Problem: which of 8 crystals that contain calcium has a Young's modulus of 81.2 GPa, within 2.0 GPa? The Young's modulus is calculated with PBE+D3(BJ) in VASP, one candidate at a time. For each candidate, earlier calculations provide the formation energy:

```
candidate         formation energy (eV/atom)
CaMgCl4 (P2/m)                         −2.24
CaCdH4O4 (P2/m)                        −1.52
CaCdI4 (C2/m)                          −1.39
CaMgHN (I4_1md)                        −0.72
CaMg2Cl6 (C2/m)                        −2.16
CaH2 (fluorite)                        −0.61
Ca2H2BrCl (P4mm)                       −1.58
SrCaH4 (P4/nmm)                        −0.57
```

Since earlier results for crystals that contain calcium mostly pair a higher formation energy with a higher Young's modulus, this trend directs the search.

First comes Ca2H2BrCl. Its Young's modulus is 60.3 GPa.

That is too low, so a crystal with a higher formation energy comes next: CaCdI4, with a formation energy of −1.39 eV/atom. It gives 20.4 GPa.

Contrary to expectation, the value for CaCdI4 lies further from the target. Clearly more than formation energy matters, so the search goes on. Since the value is too low, the search moves to a higher formation energy. The choice is CaH2 (−0.61 eV/atom), which gives 81.6 GPa.

That matches the target of 81.2 GPa, and the search stops after three runs.